# Search among crystals that contain gallium by lattice thermal conductivity at 300 K

Which of 10 crystals that contain gallium has a lattice thermal conductivity at 300 K of 43.0 W/(m K), within 2.0 W/(m K)? The lattice thermal conductivity at 300 K is calculated for one candidate at a time with r2SCAN in the unnamed plane-wave code. Below, each candidate appears with its known mean atomic mass.

```
candidate,structure,mean atomic mass (u)
AlGaSbAs,P3m1,73.3
Al2Ga2InN5,Imm2,37.8
GaIn3N4,P6_3mc,58.8
GaInO3,R32,46.5
AlGa2SbAs2,P3m1,73.0
Ga3AlAs4,Amm2,67.0
AlGa4Sb5,R3m,91.5
Ga3In2Sb5,R3m,104.8
GaIn6As7,R3m,91.6
Ga5As3P2,R3m,63.5
```

Among crystals that contain gallium, a higher mean atomic mass has mostly gone with a lower lattice thermal conductivity at 300 K in earlier results, and the search uses this as a guide. The search begins with GaIn3N4, which gives 60.3 W/(m K). Since the result is too high, the next candidate has a higher mean atomic mass. AlGaSbAs, with 73.3 u, gives 21.1 W/(m K). The last two results, joined by a straight line, point to a mean atomic mass of about 65.2 u. Taking Ga5As3P2 (63.5 u), the closest remaining, gives 33.7 W/(m K). Search outcome: the results so far and the rule guiding the search indicate that the wanted crystal should have a mean atomic mass between 58.8 u and 63.5 u. None of the untried candidates falls in that range. The closest value found was that of Ga5As3P2, at 33.7 W/(m K), after three runs.